Question: which biaxial strain in the (100) plane gives ZrPtSe2S2 (C2/m) an in-plane stress of 1.1 GPa, to within 0.1 GPa? Runs with GPAW at the PBE+D3(BJ) level settle it. We can run at -1, -0.5, +0.5 and +1 % and at no other setting.

Starting at +0.5 %, we obtain 0.6 GPa. With the value too low and given that more stretching needs more tensile stress, the search continues at +1 %: 1.1 GPa. The result is within tolerance, which ends the search after two runs.